We want to find, among 13 barium-doped crystals, one whose change in volume per atom is 2.5 % to within 0.2 %. Each candidate is calculated in turn with PBEsol in VASP. For each candidate the distance to the site's neighbours is already known from earlier calculations. These values are collected below.

| candidate | crystal structure | defect | mean distance to neighbours (Å) |
|---|---|---|---|
| LaIr2 | cubic Laves | Ba-doped, cell of 24 atoms | 3.250 |
| Sr2ZrSnO6 | I4/m | Ba-doped, cell of 30 atoms | 2.799 |
| SrYCoO4 | I4mm | Ba-doped, cell of 35 atoms | 2.674 |
| La2BiO2 | I4/mmm | Ba-doped, cell of 25 atoms | 2.586 |
| YSc3InN5 | I4mm | Ba-doped, cell of 50 atoms | 2.537 |
| LaSb | rock salt | Ba-doped, cell of 32 atoms | 3.336 |
| LaAlTe3 | I-4m2 | Ba-doped, cell of 25 atoms | 3.322 |
| La2CuSi3 | P-6m2 | Ba-doped, cell of 24 atoms | 3.267 |
| CsRbPtI6 | F-43m | Ba-doped, cell of 36 atoms | 3.808 |
| Rb2PtCl6 | Fm-3m | Ba-doped, cell of 36 atoms | 3.355 |
| CsFe2SiAs | I4mm | Ba-doped, cell of 25 atoms | 3.575 |
| KClO3 | R3m | Ba-doped, cell of 35 atoms | 2.822 |
| RbMo3Te3 | P6_3/m | Ba-doped, cell of 28 atoms | 3.620 |

Earlier results help here. Among barium-doped crystals, those whose distance to the site's neighbours is larger mostly have a change in volume per atom that is smaller, and this guides the choice.

We begin with Ba-doped CsFe2SiAs, which gives -2.2 %. This is too low, so we turn to a crystal with a smaller distance to the site's neighbours: Ba-doped KClO3, with 2.822 Å. It gives -2.4 %. The result for Ba-doped KClO3 moved away from the target, against the rule of thumb, so the distance to the site's neighbours is evidently not all that matters. Since the result is too low, we move to Ba-doped YSc3InN5, whose distance to the site's neighbours of 2.537 Å is smaller. Its result is 2.6 %. This is the crystal we wanted, and the search ended after three runs.